### Solving for strain along [100] under uniaxial stress: the volume per atom of SrTiO3 (I4/mcm)

The task: find the strain along [100] under uniaxial stress at which SrTiO3 (I4/mcm) has a volume per atom of 11.850 Å³, to within 0.010 Å³. We compute with r2SCAN in the unnamed code. The set of possible settings consists of -1, 0, +1 and +2 % and nothing in between.

A first run at 0 % returns 11.916 Å³. The current result is too high. We use the fact that stretching a crystal usually gives it more volume and choose −1 % as the next setting. This run gives 11.852 Å³. We accept this result, since it falls within the tolerance around the target 11.850 Å³. The search ends after two runs.